Which biaxial strain in the (001) plane gives Sn (Imma) a volume per atom of 25.488 Å³, within 0.060 Å³? To find out, we ran PBEsol calculations in GPAW at several settings. The calculations are restricted to the following settings: -4.5, -3, -1.5 and 0 %.

The initial setting is 0 %, and it gives 26.688 Å³.

With the value too high, the choice of the next setting follows from the fact that stretching a crystal usually gives it more volume. Accordingly, −1.5 % is tried next, and it yields 26.067 Å³.

Based on a linear estimate through the last two runs, the target should lie at about −2.9 %. At −3 %, the nearest available setting, the result is 25.630 Å³.

The direction was right and the step too short. A run further on, at −4.5 %, gives 25.452 Å³.

With 25.452 Å³ at −4.5 %, the target of 25.488 Å³ is reached within the tolerance after four runs.

For reference, interpolation between the runs gives about −4.20 % as the setting for exactly 25.488 Å³.